**Selection from crystals of four elements on the basis of effective electron mass**

A crystal with an effective electron mass of 0.613 mₑ, within 0.020 mₑ, was searched for among 13 crystals of four elements. To this end, the effective electron mass was computed with VASP, using r2SCAN, for one candidate at a time.

Earlier calculations provide the minimum direct gap for every candidate. These values are given below.

| candidate | minimum direct gap (eV) |
|---|---|
| Li2ZrTeO6 (R3) | 4.077 |
| NaLiTa2O6 (Cmmm) | 3.296 |
| SrCaHf2O6 (Amm2) | 4.498 |
| Cd6TeSeS4 (P3m1) | 0.304 |
| Sr2HgB2O6 (R-3m) | 1.906 |
| Mg4TiSnO8 (F-43m) | 3.720 |
| MgCdMo2O8 (P2) | 2.766 |
| AlGaIn6S8 (Amm2) | 1.124 |
| Sc3AlGaN5 (I4mm) | 0.748 |
| Y3Sc2InN6 (P3m1) | 1.414 |
| LiGa2CuSe4 (I-4) | 1.364 |
| BaSr2Ti3O9 (P-3m1) | 2.466 |
| BaPbPBr (Pmm2) | 1.220 |

Earlier results for crystals of four elements show that those with a larger minimum direct gap mostly have a larger effective electron mass. This trend was used to guide the choice of candidates. For LiGa2CuSe4, the first candidate, the effective electron mass was calculated as 0.162 mₑ. This result is too low, so a crystal with a larger minimum direct gap was chosen next: BaSr2Ti3O9, whose minimum direct gap is 2.466 eV. It gave 0.615 mₑ. Agreement within the tolerance was thereby obtained, and the search among the crystals was ended after two runs.